Strain along [11-20] under uniaxial stress as a means to set the density of Ru (hcp)

For Ru (hcp), the density is to reach 12.29 g/cm³, within 0.01 g/cm³. The strain along [11-20] under uniaxial stress needed for this is found with r2SCAN calculations in VASP. Values can be obtained at -1.5, -0.75, 0, +0.75 and +1.5 %, but not in between.

The first run, at 0 %, gives 12.39 g/cm³. The result so far is too high. Since stretching a crystal usually lowers its density, the next setting is +1.5 %. It gives 12.29 g/cm³. That is within the tolerance, so no further run is needed.